The candidates are 10 crystals that contain tungsten. The goal is a density of states near the Fermi level of 0.430 states/eV per atom, within 0.010 states/eV per atom. Each candidate is calculated separately with PBEsol in CP2K. Before these calculations, the structures had been relaxed with r2SCAN. The table below gives the known mean atomic mass of each candidate.

| candidate | structure | mean atomic mass (u) |
|---|---|---|
| TiIrWMo | F-43m | 130.0 |
| CrWSbO | P4/nmm | 93.4 |
| W2MoC3 | P-6m2 | 83.3 |
| AlWMo2 | P4_2/mmc | 100.7 |
| TaWO4 | Cmmm | 71.5 |
| W2SiGe | Pmmm | 117.1 |
| ZrTa2W2C5 | Imm2 | 88.1 |
| Cr5W3 | Cmm2 | 101.4 |
| PtW2Si3 | Cm | 107.8 |
| TaWMo3 | Cm | 130.5 |

Earlier results for crystals that contain tungsten show that those with a higher mean atomic mass mostly have a higher density of states near the Fermi level. This guides the choice of candidates.

1. Candidate one is W2SiGe. It yields 0.659 states/eV per atom.
2. This result is too high. The next candidate therefore has a lower mean atomic mass. It is CrWSbO, with a mean atomic mass of 93.4 u. Its result is 0.383 states/eV per atom.
3. Fitting a straight line to the last two results gives a mean atomic mass of about 97.4 u. Of the candidates left, AlWMo2 is closest, with 100.7 u. It yields 0.438 states/eV per atom.

The sought crystal has been found. No further candidates are checked.